### Search over the pressure for a target minimum direct gap of AlP (zinc blende)

At which pressure does the minimum direct gap of AlP (zinc blende) come to 3.40 eV, within 0.02 eV? This is determined with PBEsol in Quantum ESPRESSO. Calculations are available for 0, 1.5, 3 and 4.5 GPa only.

The search is started at 1.5 GPa, which gives 3.27 eV. Too low a value is obtained, so a second run is made at 3 GPa to establish the direction. The result is 3.40 eV. With this, the tolerance is satisfied. In total, two runs were made.